Target: a mean nearest-neighbour distance of 3.129 Å for In (I-43d), within 0.002 Å. Calculations with PBEsol in VASP 6.6.1 search over biaxial strain in the (001) plane. Available settings for runs: -3, -2, -1 and 0 %, and none in between.

A first calculation at 0 % yields 3.162 Å. The value so far is too high. Since stretching a crystal usually moves its atoms apart, the next run uses -2 %, which gives 3.130 Å. The result lies within tolerance, and the search is complete after two runs.